Tuning the lattice parameter c of GaInSbAs (C2/m) through the pressure

For GaInSbAs (C2/m), we search for the pressure that gives a lattice parameter c of 5.9573 Å, within 0.0090 Å, using PBEsol as implemented in VASP. We compute this quantity only at 0, 2, 4 and 6 GPa.

Starting at 0 GPa, we obtain a value of 6.0962 Å.
The value so far is too high. Since pressure usually shortens the lattice parameters, the next run uses 4 GPa, which gives 5.9596 Å.
With this value inside the tolerance around the target of 5.9573 Å, the search concludes.